At which biaxial strain in the (001) plane does the volume per atom of SrVO3 (cubic perovskite) reach 11.230 Å³, within 0.010 Å³? Calculations with r2SCAN+rVV10 in the unnamed code answer this. The available settings are limited to -1, -0.5, 0, +0.5 and +1 %.

At -1 %, the first result is 11.116 Å³. So far the value was too low. The next setting, -0.5 %, lies on the side indicated by the fact that stretching a crystal usually gives it more volume. Its result was 11.178 Å³. A linear estimate from the last two results puts the target near -0.08 %. The closest setting is 0 %, which gives 11.237 Å³. This lies within the tolerance of the target, so the search ends.

The complete sequence of runs is given in the following table.

```
strain (%)  volume per atom (Å³)
-1                        11.116
-0.5                      11.178
0                         11.237
```